At which share of Ga replaced by In does the shear modulus of Ga3AsP2 (Cc) come to 32.5 GPa, within 0.6 GPa? I used PBEsol calculations in the unnamed code to find out. Calculations are possible at 33.3, 66.7, 83.3 and 100 % only, and at no other setting.

My first run was at 66.7 %, and the result is 35.5 GPa.
Since the result is too high and one run cannot show the direction, I ran a second calculation at 100 %. The result is 30.3 GPa.
The linear estimate from the last two runs is about 86 %. I used 83.3 %, the nearest setting available, and it gives 32.6 GPa.
That result lies close enough to the target of 32.5 GPa, and the search stops after three runs.